Take 9 crystals with the half-Heusler structure. We look for a mean nearest-neighbour distance of 2.264 Å, with a tolerance of 0.010 Å. We calculate one crystal after another with LDA in the unnamed code. The mean atomic mass is available for all candidates. Here are the values:

<table>
<tr><th>candidate</th><th>mean atomic mass (u)</th></tr>
<tr><td>NiRuSi</td><td>62.62</td></tr>
<tr><td>NiGeAs</td><td>68.75</td></tr>
<tr><td>CoNiSi</td><td>48.57</td></tr>
<tr><td>LiAuSb</td><td>108.56</td></tr>
<tr><td>PtGeAs</td><td>114.21</td></tr>
<tr><td>CePdSn</td><td>121.75</td></tr>
<tr><td>NiPtSi</td><td>93.95</td></tr>
<tr><td>PdGeAs</td><td>84.66</td></tr>
<tr><td>NiIrSi</td><td>93.00</td></tr>
</table>

Earlier results give us a hint for crystals with the half-Heusler structure. Those with a higher mean atomic mass mostly have a larger mean nearest-neighbour distance as well. We let this guide the choice.

Take CePdSn first. It gives 2.845 Å. The result is too high, so the next mean atomic mass should be lower. CoNiSi has 48.57 u. It gives 2.267 Å. This is close enough. CoNiSi comes out at 2.267 Å. In total we needed two runs.